# Search among crystals that contain indium for a given transverse speed of sound

The 11 crystals that contain indium considered here are calculated one at a time with AM05 in VASP, until one gives a transverse speed of sound of 3.8 km/s within 0.1 km/s. The following table gives the known mean atomic mass of every candidate.

| candidate | structure | mean atomic mass (u) |
|---|---|---|
| InAu2 | I4/mmm | 169.6 |
| In4Sb3P | P-43m | 106.9 |
| In2Ir | P4/mmm | 140.6 |
| In3Sb2P | Imm2 | 103.2 |
| InAlN2 | P-4m2 | 42.5 |
| GaInCu2O4 | P-3m1 | 47.0 |
| ScIn3 | Cu3Au type | 97.4 |
| InN | rock salt | 64.4 |
| In2Pd | P4/mmm | 112.0 |
| InN | zinc blende | 64.4 |
| InIr3 | Cu3Au type | 172.9 |

Within crystals that contain indium, earlier work shows that a lower transverse speed of sound is mostly found together with a higher mean atomic mass, and candidates are chosen accordingly.

The first calculation, for InIr3, yields 2.3 km/s. The result falls short of the target. The next candidate is therefore ScIn3, whose mean atomic mass is lower at 97.4 u, and it yields 2.0 km/s. The value for ScIn3 departs from the target rather than approaching it, so the mean atomic mass is only a partial guide. With the result below the target, InAlN2 follows, having a mean atomic mass of 42.5 u, which is lower. Its result is 3.8 km/s. With the target of 3.8 km/s met within the tolerance, the search ends here, after three runs, with this crystal.